I wanted to find the biaxial strain in the (001) plane at which AlAs (zinc blende) has a mean nearest-neighbour distance of 2.4324 Å (tolerance 0.0009 Å), so I ran CP2K with LDA at several settings. I can't choose the setting freely. The runs can be done at -2.25, -1.5, -0.75 and 0 % and at no other values.

My first run, at 0 %, gave 2.4384 Å.

The last result was too high, and since stretching a crystal usually moves its atoms apart, −0.75 % was the sensible next setting. That run gave 2.4321 Å.

This meets the target of 2.4324 Å within the tolerance, and I ended the search after two runs.

From an interpolation between the runs, I'd put the point of exactly 2.4324 Å at roughly −0.714 %.